Tuning the minimum optical phonon frequency of SnO2 (I4_1/amd) by biaxial strain in the (001) plane

At which biaxial strain in the (001) plane does the minimum optical phonon frequency of SnO2 (I4_1/amd) come to 146.5 cm⁻¹, within 0.2 cm⁻¹? We answer this with calculations using PBEsol in VASP. The setup permits runs at -1.2, 0, +1.2 and +2.4 %. No intermediate or further settings enter the calculation.

At 0 %, the first calculation yields 145.9 cm⁻¹. Too low. A single run gives no direction, so we add a run at +2.4 %, which yields 137.8 cm⁻¹. Wrong direction. The next run goes to -1.2 %, on the opposite side, and returns 146.4 cm⁻¹. That meets the tolerance, so no further run is needed.